I searched 10 crystals that contain lanthanum for a formation energy of −1.8460 eV/atom, with a tolerance of 0.0800 eV/atom, calculating one candidate at a time with PBE+D3(BJ) in SIESTA 5.4.2.

From earlier calculations I already had the volume per atom of each candidate:

```
candidate         volume per atom (Å³)
CaLa4HgSe8 (I-4)                  26.0
LaAlO3 (R-3c)                     11.0
KLaF4 (P-6m2)                     13.9
SrLa4HgSe8 (I-4)                  26.6
LaAgF4 (P-6m2)                    13.2
Ba2LaSbO6 (C2/m)                  16.5
LiLaF4 (P-6m2)                    12.3
LaLuO3 (P3m1)                     14.6
RbLaCl4 (R-3m)                    31.1
La4MgHgSe8 (I-4)                  25.7
```

I chose the next candidate using a trend from earlier results: for crystals that contain lanthanum, a larger volume per atom mostly means a higher formation energy. The first candidate is Ba2LaSbO6, and its formation energy comes out as −2.6937 eV/atom. The value is too low, so CaLa4HgSe8 is tried next for its larger volume per atom of 26.0 Å³. It gives −1.8516 eV/atom. So this is the crystal I was looking for.